Sought is the biaxial strain in its plane at which MoTe2 (single layer) has a film height of 4.064 Å (within 0.008 Å). Calculations with r2SCAN in the unnamed code are used for this. Runs may be carried out at 0, +1.5, +3 and +6 %, and at no other settings.

The search is started at 0 %, where 4.100 Å results. Too high a value was returned by the first run, made at an extreme setting. This left settings on a single side, of which +1.5 % was taken next. It gave 4.062 Å. With this, the target of 4.064 Å is met within the tolerance, and the search is ended. Between the runs, interpolation gives about +1.42 % for exactly 4.064 Å.